Question: what biaxial strain in the (001) plane gives InBP2 (P-4m2) a density of 4.39 g/cm³, within 0.01 g/cm³? Runs at several settings with PBE+D4 in VASP 6.6.1 answer it. The calculations are limited to 0, +1, +2 and +3 %, and no other settings are possible.

Starting at 0 %, the value comes out as 4.45 g/cm³. Current value: too high. Because stretching a crystal usually lowers its density, the search moves toward +2 %. Result: 4.33 g/cm³. A linear estimate through the two latest runs points to about +1.0 %. Taking the nearest setting, +1 %, we obtain 4.39 g/cm³. With this, the target 4.39 g/cm³ is met within the tolerance. The search is complete.